Task: find the biaxial strain in its plane at which the film height of TiSnSe4 (single layer) reaches 3.13 Å, within 0.01 Å. Calculations with PBE in GPAW 26.7.0 answer this. The answer must come from runs at 0, +1.2, +2.4 and +4.8 %, since these are the only settings that can be computed.

At 0 %, the result is 3.16 Å.
The first run already used a setting at the end of the range, and its value came out too high. That leaves only the settings on one side of it, so the next run uses +2.4 %. It gives 3.08 Å.
A linear estimate from the last two runs puts the target at about +0.9 %. The run at +1.2 %, the closest setting, gives 3.12 Å.
With this result inside the tolerance, the search ends. It took three runs.

The table below lists all runs described above, in the order in which they were made.

```
strain (%),height (Å)
0,3.16
2.4,3.08
1.2,3.12
```